Dependence of the density of states near the Fermi level of TiMoN (I-4m2) on biaxial strain in the (001) plane

At which biaxial strain in the (001) plane does the density of states near the Fermi level of TiMoN (I-4m2) come to 0.448 states/eV per atom, within a tolerance of 0.005 states/eV per atom? This is established through calculations with LAK using VASP 6.6.1. The calculations rest on crystal structures obtained beforehand by relaxation with r2SCAN. Calculations can be performed only at the following settings: -1.6, -0.8, 0, +0.8 and +1.6 %.

A first calculation is carried out at +0.8 % and returns 0.470 states/eV per atom. This value is too high, and a single run does not indicate in which direction to proceed. A second run is therefore made at −0.8 %, giving 0.420 states/eV per atom. According to a linear estimate from the last two runs, the target lies at about +0.10 %. The calculation is carried out at 0 %, the nearest available setting, and produces 0.445 states/eV per atom. The value falls within the accepted tolerance, which brings the search to an end after three runs.